For ZrN (rock salt), the share of Zr replaced by Hf is sought at which the Young's modulus equals 418.3 GPa to within 1.0 GPa. The Young's modulus is calculated with PBEsol using Quantum ESPRESSO. Only the settings 0, 25, 50, 75 and 100 % were available for the calculations.

A first calculation was made at 100 %. It gave 424.1 GPa.

Because the first run was made at the extreme setting and its result was too high, the search can proceed in one direction only. The run at 50 % followed and gave 411.6 GPa.

A straight line through the last two runs reaches the target at about 77 %. The nearest available setting, 75 %, gave 418.2 GPa.

The target is thus met within the tolerance, and the search concludes.